LuScAl2O6 (P2_1/c): adjusting the pressure to set the lattice parameter a

To find the pressure at which LuScAl2O6 (P2_1/c) has a lattice parameter a of 8.168 Å (within 0.030 Å), I ran r2SCAN calculations in VASP 6.6.1. The set of possible settings is fixed: 0, 3, 6, 9 and 12 GPa.

At 0 GPa, the first calculation gives 8.313 Å. So far the value is too high. The next setting follows from the fact that pressure usually shortens the lattice parameters, which points to 3 GPa. Its result is 8.188 Å. This is close enough to 8.168 Å, and the search ends after two runs.